Using PBE in FLEUR MaX-R8.1, we calculate the band gap of 10 crystals that contain gallium one by one until one comes within 0.06 eV of 0.45 eV. These calculations start from structures that had already been relaxed with PBEsol.

The table below gives the mean atomic mass of each candidate, which is known beforehand.

```
candidate	structure	mean atomic mass (u)
Ga2InP3	I-4m2	57.86
GaAlP2	R3m	39.66
GaB2P3	I-4m2	30.71
Ti2GaC	P6_3/mmc	44.37
Ga2RhRu	Heusler	85.86
AlGaCu2S4	I-4	44.00
Ti3Ga	I4/mmm	53.33
ScZnGaO4	Imma	34.87
Ga2InB2P5	I-4m2	43.08
AlGa2	fluorite	55.48
```

Among crystals that contain gallium, a higher mean atomic mass has mostly gone together with a smaller band gap in earlier results, which helps guide the choice here.

Starting with Ti2GaC, we get 0.00 eV. That is too low, so we pick a crystal with a lower mean atomic mass next: ScZnGaO4, whose mean atomic mass is 34.87 u. It gives 2.77 eV. A straight line through the last two results puts the target at a mean atomic mass of about 42.83 u. Of the candidates left, Ga2InB2P5 comes nearest (43.08 u), and it gives 0.45 eV. So this crystal matches within the tolerance, and the search stops here.